The aim is to set the share of Ta replaced by V so that Ta2O5 (C2/c) reaches a lattice parameter c of 5.530 Å, to within 0.010 Å. Calculations with PBEsol in GPAW 26.7.0 are used for this. We can only run the calculations at 0, 25, 50, 75 and 100 %.

We start at 75 %. The result is 5.367 Å. The value is below the target. To find out which way to move, we add a run at 25 %. This gives 5.474 Å.

Closer, but not there yet. Going further, to 0 %, gives 5.530 Å. This meets the target of 5.530 Å. We stop here.

All of these runs are collected in the following table. They appear in the order they were carried out.

| share replaced (%) | c (Å) |
|---|---|
| 75 | 5.367 |
| 25 | 5.474 |
| 0 | 5.530 |